**AlAs (zinc blende): the biaxial strain in the (111) plane for a given isotopically pure lattice thermal conductivity at 300 K**

At which biaxial strain in the (111) plane does the isotopically pure lattice thermal conductivity at 300 K of AlAs (zinc blende) reach 72.02 W/(m K), within 0.30 W/(m K)? Calculations with PBEsol in GPAW answer this. The available settings are limited to -0.8, 0, +0.8 and +1.6 %.

The search starts at +0.8 %. The result is 71.49 W/(m K). This is below the target. To learn which way to go, a second run is made at -0.8 %. It gives 73.72 W/(m K).

Since the target falls between the values at -0.8 % and +0.8 %, a run at 0 % follows. It gives 72.93 W/(m K). The target 72.02 W/(m K) is bracketed by two neighbouring settings, 0 % and +0.8 %. Both results lie outside the tolerance. So no setting is found. The closest is +0.8 %, which gives 71.49 W/(m K). Linear interpolation suggests about +0.51 %.